Using HSE06@PBE in GPAW, we calculate the band gap of 17 crystals that contain aluminium one at a time until one reaches 1.95 eV, within 0.20 eV. The calculations start from crystal structures that PBE has already relaxed. We already know the mean atomic mass of every candidate, as the table shows.

| candidate | structure | mean atomic mass (u) |
|---|---|---|
| MgZnAl4O8 | F-43m | 23.3 |
| Al5InN6 | Pm | 27.8 |
| RbAlO2 | Pna2_1 | 36.1 |
| Al5InN6 | P3m1 | 27.8 |
| AlGa3AsP3 | R3m | 50.5 |
| Al3GaIn2P5N | P31m | 45.8 |
| Al5AsP4 | Imm2 | 33.4 |
| Al4GaP5 | R3m | 33.3 |
| AlGa7SbP7 | Cm | 53.4 |
| Al2Ga2P3N | Fmm2 | 37.5 |
| Al4SbAs3 | P-43m | 56.8 |
| AlGa2N3 | I-4m2 | 34.7 |
| YAl3O6 | Cm | 26.6 |
| Al3BiO6 | R3 | 38.6 |
| Al4As3F3 | Cm | 39.0 |
| AlBN2 | P-4m2 | 16.5 |
| Al2O3 | R3m | 20.4 |

Earlier results for crystals that contain aluminium show that those with a higher mean atomic mass mostly have a smaller band gap. We use this to guide the choice.

Our first choice, YAl3O6, yields 5.64 eV. That is too high, so we turn to a crystal with a higher mean atomic mass: AlGa3AsP3, with 50.5 u. It gives 1.97 eV. This is the crystal we are looking for, so the search stops here.